Target: a mean nearest-neighbour distance of 1.9520 Å ± 0.0010 Å for ScGa2InO6 (R3). The setting varied is biaxial strain in the (0001) plane, and each run is a PET-MAD-S 1.6 calculation in UPET 0.3.1. The available settings are limited to -1.5, -0.75, 0, +0.75 and +1.5 %.

The first run, at +1.5 %, gives 1.9790 Å. The current value is too high, and stretching a crystal usually moves its atoms apart. The search therefore continued with 0 %, which produced 1.9652 Å. On a straight-line estimate the target falls at about -1.43 %, so the next run is at the nearest setting, -1.5 %. It gives 1.9518 Å. The value is accepted, being within the tolerance, and the search ends.

The following table sets out each of these runs in turn, from first to last.

| strain (%) | mean nearest-neighbour distance (Å) |
|---|---|
| 1.5 | 1.9790 |
| 0 | 1.9652 |
| -1.5 | 1.9518 |